Finding the pressure at which HfTiSn2O6 (I4mm) reaches a target lattice parameter c

The question addressed here is which pressure brings the lattice parameter c of HfTiSn2O6 (I4mm) to 8.05 Å, to within 0.02 Å, and it is answered by a series of PBEsol calculations with VASP. Runs are available at 0, 4, 8 and 12 GPa and at no other setting.

At 8 GPa, the starting point of the search, the result is 8.13 Å. As the current result is too high and pressure usually shortens the lattice parameters, the search continues on the side this indicates, with 12 GPa. That run gives 8.06 Å. This lies within the tolerance around the target of 8.05 Å, so the search ends here after two runs.